Which of 15 crystals that contain oxygen has a band gap of 3.119 eV, within 0.100 eV? Candidates are calculated one at a time with r2SCAN+rVV10 in VASP 6.6.1. Before these calculations, all crystal structures had been relaxed with HSE06. Already available for every candidate is the mean atomic mass, listed here.

<table>
<tr><th>candidate</th><th>mean atomic mass (u)</th></tr>
<tr><td>LuVO4 (I4_1/a)</td><td>48.3</td></tr>
<tr><td>LaInAu2O4 (C2/m)</td><td>89.0</td></tr>
<tr><td>Ta3NbO10 (Cm)</td><td>56.8</td></tr>
<tr><td>BaSrO2 (P-3m1)</td><td>64.2</td></tr>
<tr><td>LaLuAl2O6 (P4/mmm)</td><td>46.4</td></tr>
<tr><td>Li2O (Pnma)</td><td>10.0</td></tr>
<tr><td>Ag2HgSiTe3O (Cm)</td><td>105.4</td></tr>
<tr><td>NaFeBi2O6 (R3)</td><td>59.3</td></tr>
<tr><td>Sr3PbO4 (Pm-3m)</td><td>66.8</td></tr>
<tr><td>LuAlO3 (cubic perovskite)</td><td>50.0</td></tr>
<tr><td>LaGaAu2O4 (C2/m)</td><td>83.3</td></tr>
<tr><td>SnO2 (rutile)</td><td>50.2</td></tr>
<tr><td>WO3 (P6/mmm)</td><td>58.0</td></tr>
<tr><td>Ba2RuBiO6 (Fm-3m)</td><td>68.1</td></tr>
<tr><td>TaBiO4 (I4_1/amd)</td><td>75.7</td></tr>
</table>

Guiding the choice: in earlier results for crystals that contain oxygen, those with a higher mean atomic mass mostly had a smaller band gap. Starting with Li2O, the result is 6.551 eV. With the value too high, Ta3NbO10 comes next for its higher mean atomic mass of 56.8 u, and it gives 2.392 eV. A linear estimate from the last two results places the target near a mean atomic mass of 48.6 u. The closest remaining candidate is LuVO4 (48.3 u), which gives 3.084 eV. Close enough to 3.119 eV. This crystal is the one, found after three runs.